### Search over biaxial strain in the (001) plane for a chosen in-plane stress in Ge2N2O (Cmc2_1)

Runs with PET-OMat-S in UPET are used to locate the biaxial strain in the (001) plane at which the in-plane stress of Ge2N2O (Cmc2_1) equals 2.0 GPa, within 0.3 GPa. Available settings for the runs: -1.6, -0.8, +0.8 and +1.6 %. No other values can be run.

Initial setting +1.6 %. Result: 4.0 GPa. Current value: too high. Since more stretching needs more tensile stress, the next setting is -0.8 %. Result: -1.0 GPa. A linear estimate gives about +0.64 %. Run at +0.8 %, nearest possible: 2.0 GPa. That meets the target 2.0 GPa within tolerance. Search stopped after three runs.